Target: a maximum atomic spin moment of 2.860 μB for MnN (I4/mmm), within 0.007 μB, set by biaxial strain in the (001) plane. Runs use PBEsol in VASP 6.6.1. Settings other than -1, 0, +1 and +2 % are not available.

First run: 0 %, with 2.909 μB. The result exceeds the target, and one run cannot show the way, so a run at +2 % follows. It yields 2.993 μB. The last two runs, joined by a straight line, reach the target at about -1.2 %. The run at -1 %, the nearest setting, yields 2.860 μB. The target 2.860 μB is met within the tolerance, which ends the search after three runs.